At which biaxial strain in the (001) plane does the mean nearest-neighbour distance of CdSn2O5 (Cmcm) reach 2.0878 Å, within 0.0030 Å? PBE calculations in SIESTA answer this. The set of possible settings consists of -4.5, -3, -1.5 and 0 % and nothing in between.

At 0 %, the first calculation yields 2.1056 Å. The current result is too high. We use the fact that stretching a crystal usually moves its atoms apart and choose -3 % as the next setting. This run gives 2.0706 Å. A linear estimate puts the target at about -1.5 %. The closest available setting is -1.5 %, which yields 2.0876 Å. This meets the target: at -1.5 %, the value is 2.0876 Å, close enough to 2.0878 Å after three runs.